## Mean nearest-neighbour distance of Co2Ni (Cm) versus strain along [001] under uniaxial stress: search for a target value

The aim is to find the strain along [001] under uniaxial stress at which the mean nearest-neighbour distance of Co2Ni (Cm) reaches 2.436 Å, within 0.001 Å. Calculations with r2SCAN in VASP 6.6.1 are used. Runs can be made at 0, +1, +2 and +3 % and at no other settings.

The first run, at 0 %, gives 2.454 Å. With the value of the first run too high at the extreme setting, the search can proceed in one direction only. It continues with +1 %, giving 2.445 Å. The last two runs, joined by a straight line, point to about +2.0 %. The nearest setting, +2 %, gives 2.436 Å. The result is within tolerance, which ends the search after three runs.